### Finding the share of F replaced by H that gives Cs2LiGaF6 (P-3m1) the lattice parameter c we want

We run the unnamed code with PBEsol on Cs2LiGaF6 (P-3m1) and change the share of F replaced by H until the lattice parameter c lands on 5.071 Å, within 0.005 Å. The runs are limited to 0, 16.7, 66.7, 83.3 and 100 %, and nothing in between.

Running first at 100 %, we get 4.844 Å.

Starting at an end of the range, we get a value that is too low. That leaves one direction to search in. 66.7 % comes next and gives 4.957 Å.

If we draw a straight line through the last two points, it reaches the target near 33 %. We run the closest available setting, 16.7 %, and get 5.061 Å.

That step goes the right way but not far enough, so we push on to 0 %, which gives 5.073 Å.

This one lands close enough to 5.071 Å, inside the tolerance, and the search ends.